At which number of layers does the electron affinity of PbO (Pbcm) come to 2.54 eV, within 0.02 eV? We settle this by calculations with PBE+D3(BJ) in the unnamed plane-wave code. Calculations are available only at the following settings: 1, 2, 3 and 4 layers.

We begin at 2 layers and obtain 2.31 eV. The value is below the target, but a single run does not show the direction, so we try 3 layers next and obtain 2.49 eV. That moved in the right direction without reaching the target. A run further on, at 4 layers, gives 2.55 eV. Since this agrees with 2.54 eV within the tolerance, the search is complete after three runs.